## Screening of point defects in crystals that contain nitrogen for a given substitution energy

Target: substitution energy of 8.3 eV (tolerance 0.3 eV). Candidates: 12 point defects in crystals that contain nitrogen. Method: PET-OMAD-S, UPET 0.3.1, one candidate per run. Table: change in volume per atom per candidate, from earlier calculations.

\begin{tabular}{lrrr}
\hline
candidate & crystal structure & defect & change in volume (\%) \\
\hline
TiTaCN & R3m & Bi-doped, cell of 52 atoms & 2.54 \\
Ga4PN3 & P-43m & C-doped, cell of 32 atoms & 0.47 \\
Ti2AlN & P6\_3/mmc & Zn-doped, cell of 32 atoms & -0.12 \\
AlIn5N6 & P3m1 & Sn-doped, cell of 36 atoms & -0.07 \\
Al2Ga2AsPN2 & P2 & C-doped, cell of 32 atoms & -3.28 \\
ZrHfCN & P3m1 & Se-doped, cell of 36 atoms & 3.58 \\
Zr2AlN & P6\_3/mmc & C-doped, cell of 32 atoms & 0.65 \\
Sc3InN4 & R-3m & Zn-doped, cell of 32 atoms & -1.18 \\
Hf2NbN3 & P-3m1 & Ta-doped, cell of 24 atoms & -0.13 \\
TiNbCN & P4/mmm & Ta-doped, cell of 32 atoms & -0.06 \\
Al2Ga4P5N & C2 & Zn-doped, cell of 36 atoms & -0.05 \\
Hf2Ti6CN7 & I4/mmm & Pb-doped, cell of 32 atoms & 4.33 \\
\hline
\end{tabular}

Earlier results for point defects in crystals that contain nitrogen show that those with a larger change in volume per atom mostly have a higher substitution energy. This guides the choice of candidates.

The search starts with Ta-doped TiNbCN, which gives -0.2 eV.

Since the value is below the target, Pb-doped Hf2Ti6CN7 is chosen for its larger change in volume per atom (4.33 %). Result: 8.2 eV.

This crystal fits the search, which ends after two runs.